Finding the biaxial strain in the (001) plane at which PbC2O4 (P-1) reaches a given volume per atom

The task is to determine at which biaxial strain in the (001) plane the volume per atom of PbC2O4 (P-1) comes to 13.06 Å³ within 0.01 Å³. Each run is a rev-vdW-DF2 calculation in VASP 6.6.1. The setting cannot be varied freely here, because results can be obtained at -1, -0.5, 0, +0.5 and +1 % and at no other values.

Our first run is made at 0 %, and it gives 13.17 Å³. At this stage the value is too high. It is known that stretching a crystal usually gives it more volume, and so the setting −1 % should bring the value closer to the target. The run gives 13.05 Å³. That is close enough to 13.06 Å³ to meet the tolerance, and the search is therefore finished. Interpolation between the calculated points puts the setting for exactly 13.06 Å³ at roughly −0.917 %.